To find which of 12 crystals that contain arsenic has a mean nearest-neighbour distance within 0.0300 Å of 2.6223 Å, I calculated the candidates in turn with PET-OMat-S, using UPET 0.3.1. I already had the mean atomic mass for all of them:

<table>
<tr><th>candidate</th><th>structure</th><th>mean atomic mass (u)</th></tr>
<tr><td>Al3AgAsPTe2</td><td>I2_12_12_1</td><td>69</td></tr>
<tr><td>Al2In3As5</td><td>R3m</td><td>77</td></tr>
<tr><td>BaPd2As2</td><td>C2/m</td><td>100</td></tr>
<tr><td>Sn6SbAs3</td><td>R-3m</td><td>106</td></tr>
<tr><td>Cr4MoAs4C</td><td>P3m1</td><td>62</td></tr>
<tr><td>Mg6SbAsP2</td><td>C2/m</td><td>40</td></tr>
<tr><td>GaIn4Sb3As2</td><td>Cm</td><td>104</td></tr>
<tr><td>BaPd2As2</td><td>I4/mmm</td><td>100</td></tr>
<tr><td>VInAsN</td><td>P3m1</td><td>64</td></tr>
<tr><td>Ga3AsPN</td><td>P3m1</td><td>55</td></tr>
<tr><td>Cs3KAg2As2</td><td>Pm</td><td>100</td></tr>
<tr><td>AlGaIn2Sb3As</td><td>Cm</td><td>96</td></tr>
</table>

Among crystals that contain arsenic, a higher mean atomic mass has mostly gone with a larger mean nearest-neighbour distance in earlier results. I let that steer which candidate to try.

I began with Sn6SbAs3 and found a mean nearest-neighbour distance of 2.9577 Å. That was too high. I tried Al2In3As5 next, with a mean atomic mass of 77 u, which is lower, and found 2.5557 Å. As the last result was too low, the search moved to a higher mean atomic mass and took BaPd2As2 (C2/m) (100 u), giving 2.7182 Å. The result exceeded the target, and a candidate with a lower mean atomic mass was chosen, AlGaIn2Sb3As at 96 u. This gave 2.6396 Å. That makes this the crystal I was after, matching 2.6223 Å closely enough.